Sought: a crystal among 11 crystals of space group Fd-3m with a net spin moment per atom of 2.0 μB, to within 0.1 μB. Calculations use PBE in the unnamed code, one candidate after another.

Earlier calculations give the volume per atom of each candidate, as listed below.

\begin{tabular}{lr}
\hline
candidate & volume per atom (Å³) \\
\hline
Fe3O4 & 11.067 \\
MnSe2 & 21.617 \\
Nd2Hf2O7 & 13.920 \\
MnO2 & 11.160 \\
MnS2 & 18.486 \\
Rh & 15.100 \\
FeCo & 11.396 \\
Co & 11.507 \\
MgMnSe2 & 20.470 \\
MnTe2 & 27.125 \\
Sm2Hf2O7 & 13.745 \\
\hline
\end{tabular}

Within crystals of space group Fd-3m, volume per atom and net spin moment per atom mostly move in opposite directions in earlier results, with a larger volume per atom giving a smaller net spin moment per atom. This guides which candidate comes next.

The first calculation, for Sm2Hf2O7, gives 0.9 μB. That lies below the target. Choosing a smaller volume per atom leads to Fe3O4, at 11.067 Å³, which gives 2.0 μB. This crystal meets the target within the tolerance, which ends the search.